**Searching crystals of space group I-4m2 that contain nitrogen for a target band gap**

Which of 9 crystals of space group I-4m2 that contain nitrogen has a band gap of 0.53 eV, within 0.06 eV? We calculated the band gap for one candidate at a time with PBE in GPAW.

From earlier calculations, the candidates have the following volumes per atom:

```
candidate     volume per atom (Å³)
CaMgNCl                      17.56
Ga2InN3                      13.33
CaMgNF                       13.71
K3NaCu4Mo4N8                 16.43
AlGa2N3                      11.67
K2INO8                       18.30
CaMgHN                       13.55
Al3As2N                      18.22
MgCuNCl                      13.94
```

Among earlier results for crystals of space group I-4m2 that contain nitrogen, those with a larger volume per atom mostly have a smaller band gap, which guides the choice here.

The search starts with MgCuNCl, giving 0.00 eV.

Below the target, hence a smaller volume per atom: AlGa2N3, with 11.67 Å³, gives 2.15 eV.

From the last two runs, a linear estimate points to a volume per atom of about 13.38 Å³. Ga2InN3, with 13.33 Å³, is closest among the rest and yields 0.52 eV.

This is the crystal sought, so the search ends here.